Our target is a Poisson's ratio of 0.288 for AlP (zinc blende), within 0.002. We vary the pressure and calculate each setting with PBEsol in Quantum ESPRESSO 7.5. At present the workflow accepts just the settings 0, 1.5, 3 and 6 GPa.

We begin with a run at 0 GPa, which gives 0.275. Because the first run starts at the end of the available range and falls short of the target, the search continues only on the remaining side. Setting 3 GPa follows and yields 0.300.

By a linear estimate, the target lies at about 1.6 GPa. The run at 1.5 GPa, the nearest available setting, gives 0.288. This falls within the tolerance, which completes the search in three runs.